Let us ask at what strain along [001] under uniaxial stress the mean nearest-neighbour distance of SiC (zinc blende) equals 1.890 Å, allowing a tolerance of 0.001 Å. The answer comes from calculations with PET-OMAD-S, made in UPET. For this question the available settings are -1, 0, +1 and +2 %, and the answer must be drawn from among them.

We begin at 0 % and obtain 1.887 Å. The value so far is too low. Since stretching a crystal usually moves its atoms apart, the next setting lies on the side that corrects this, and it is +2 %. It gives 1.893 Å.

A linear estimate from the last two runs places the target near +1.0 %. We take the nearest available setting, +1 %, and obtain 1.890 Å. The target of 1.890 Å is thus met within the tolerance, and the search ends.